**Which thickness of a film with (110) faces gives InSb (zinc blende) the minimum direct gap we want?**

The task is to find the thickness of a film with (110) faces at which InSb (zinc blende) has a minimum direct gap of 1.02 eV, within 0.04 eV. I use HSE03 in VASP 6.6.1 for the calculations. Before these calculations, I relaxed the crystal structures with a different method, r2SCAN. You can choose among 4.6, 6.9, 9.2 and 11.5 Å, since these are the settings at which runs can be done.

I begin with 9.2 Å, which yields 1.23 eV. This is too high, and one run does not tell me which way to go. So I make a second run at 6.9 Å, which gives 1.24 eV. That step moved away from the target, so I switch to the other side, at 11.5 Å. It gives 1.03 eV. This meets the target of 1.02 eV within the tolerance, and the search stops.